Tuning the volume per atom of Zn2SeS (P-4m2) by biaxial strain in the (001) plane

Goal: a volume per atom of 21.276 Å³ for Zn2SeS (P-4m2), within 0.030 Å³, by choice of biaxial strain in the (001) plane. The runs are done with Stillinger-Weber in LAMMPS. The calculations can be set up for the following settings and no others: -1, 0, +1 and +2 %.

A first run at 0 % returns 21.478 Å³. So far the result is too high. We know that stretching a crystal usually gives it more volume. This points to -1 % as the next setting, which gives 21.283 Å³. The result lies within the tolerance, and the target of 21.276 Å³ is met after two runs.